Among 14 crystals of space group P4/mmm, a crystal is sought whose volume per atom is 19.0 Å³, within 0.6 Å³. Each candidate is calculated in turn with LDA, using VASP 6.6.1. Known values of the mean atomic mass for the candidates are as follows.

```
candidate,mean atomic mass (u)
La2TiGaO6,49.14
CoPtSi4,61.06
LiGaO2,27.17
ZrTiN2,41.78
CoNi3Sn8,98.72
ScAlN2,24.99
GeSnTeS,87.75
CsSnI2Br,117.06
Ga2PtRu,108.90
Sr2TiRuO6,42.02
CoPdSi4,46.28
CoNiSi4,38.33
IrW,188.03
Sr2CrMoO6,41.92
```

The choice is guided by earlier results for crystals of space group P4/mmm: in these, a higher mean atomic mass mostly accompanies a larger volume per atom.

The search begins with ZrTiN2. Its volume per atom is calculated as 10.5 Å³. As the value is below the target, CoNi3Sn8 is tried next, having a higher mean atomic mass (98.72 u). It yields 19.1 Å³. This lies within the tolerance of the target, and the crystal is the one looked for. The search ends after two runs.